Dependence of the lattice parameter c of MgCd2SnO4 (P4mm) on the pressure

For MgCd2SnO4 (P4mm), the pressure is varied until the calculated lattice parameter c equals 6.9572 Å within 0.0400 Å. All runs use PBE in GPAW. Calculations are available only at the settings 0, 2.5, 5, 7.5 and 10 GPa.

The search begins at 2.5 GPa, where the result is 7.3070 Å.

At this stage the value was too high. It is known that pressure usually shortens the lattice parameters. The search therefore turned to 7.5 GPa, and the result was 6.9758 Å. Since this value is within the tolerance of the target value, no further runs are needed.